## Which of the point defects in crystals that contain gallium meets the substitution energy requirement

Out of 11 point defects in crystals that contain gallium, one with a substitution energy of 1.213 eV is wanted, within 0.100 eV. The substitution energy of each candidate is calculated separately, with r2SCAN+rVV10 in the unnamed code. From earlier calculations, the distance to the site's neighbours is already known for each candidate. The values are as follows.

| candidate | crystal structure | defect | mean distance to neighbours (Å) |
|---|---|---|---|
| ScAlGaInO6 | R3 | Mg-doped, cell of 40 atoms | 2.11 |
| Ga3InS4 | P3m1 | Pb-doped, cell of 32 atoms | 2.68 |
| GaP | zinc blende | Sb-doped, cell of 54 atoms | 2.54 |
| Ga3Se2S | P3m1 | Bi-doped, cell of 36 atoms | 2.65 |
| Ga6P5N | Cm | Cd-doped, cell of 36 atoms | 2.32 |
| GaCuS2 | I-42d | Hg-doped, cell of 32 atoms | 2.59 |
| GaInBiAs | R3m | Pb-doped, cell of 28 atoms | 2.86 |
| Al3Ga4As5P2 | R3m | Si-doped, cell of 42 atoms | 2.38 |
| Al4Ga2Sb5As | P3m1 | Mg-doped, cell of 48 atoms | 2.73 |
| Sc3Ga2InN6 | Cm | C-doped, cell of 24 atoms | 2.24 |
| Al2Ga4PN5 | P3m1 | Zn-doped, cell of 48 atoms | 2.04 |

In earlier results for point defects in crystals that contain gallium, the distance to the site's neighbours and the substitution energy mostly move in opposite directions, so that a larger distance to the site's neighbours tends to mean a lower substitution energy. The candidates are picked with this in mind.

The search begins with C-doped Sc3Ga2InN6. Its substitution energy is 4.120 eV.

That is too high. A candidate with a larger distance to the site's neighbours is needed, so Pb-doped GaInBiAs (2.86 Å) comes next and gives 1.114 eV.

This is the crystal the search was looking for.